**Finding the biaxial strain in the (001) plane that gives FeCoNiPt (Pmmm) the wanted Fermi velocity**

Question: at which biaxial strain in the (001) plane does FeCoNiPt (Pmmm) reach a Fermi velocity of 3.26 ×10⁵ m/s, to within 0.01 ×10⁵ m/s? The answer comes from PBE calculations run in Quantum ESPRESSO. Keep in mind that results exist only at -1.6, -0.8, 0, +0.8 and +1.6 %.

Starting at 0 %, we get 3.35 ×10⁵ m/s. This is too high. A single run can't tell us which way to move, so the next run is at +0.8 %, giving 3.30 ×10⁵ m/s. Drawing a straight line through the last two results puts the target near +1.44 %. The nearest setting we can use is +1.6 %, with a result of 3.25 ×10⁵ m/s. That counts as a match for the target, and the search ends here after three runs.

Here are all the runs described above, in the order they were made.

```
strain (%)  mean Fermi velocity (×10⁵ m/s)
0                                     3.35
0.8                                   3.30
1.6                                   3.25
```